# Finding a crystal with a set band gap among crystals that contain selenium

Among 11 crystals that contain selenium, which reaches a band gap of 1.027 eV to within 0.090 eV? Quantum ESPRESSO calculations with PBE, one candidate at a time, will tell. Structures were relaxed beforehand with PBEsol. The table gives the known mean atomic mass of every candidate.

```
candidate            mean atomic mass (u)
Sn5Te4Se (I4/mmm)                     118
WSe3 (P6/mmm)                         105
Zn2TeSe (R3m)                          84
AlTlSeS (R3m)                          86
Zn3CdSe4 (Pm)                          78
HgCdSe2 (P3m1)                        118
Rb4TiSe4 (P-43m)                       78
Cd4TeSe3 (P3m1)                       102
Hf2Sn2SeS7 (P1)                        75
Mg4Se3S (Cm)                           46
Ga2Tl2TeSeS2 (Pma2)                   102
```

The mean atomic mass serves as a guide here, since earlier results for crystals that contain selenium show that a higher mean atomic mass mostly comes with a smaller band gap.

1. We start with Cd4TeSe3 and obtain 0.167 eV.
2. Since that is too low, AlTlSeS, with a lower mean atomic mass of 86 u, is next. Result: 0.000 eV.
3. The result for AlTlSeS moved away from the target, against the rule of thumb, so the mean atomic mass is not all that matters. Since that is too low, Zn3CdSe4, with a lower mean atomic mass of 78 u, is next. Result: 1.027 eV.

That is the crystal sought. Search complete after three runs.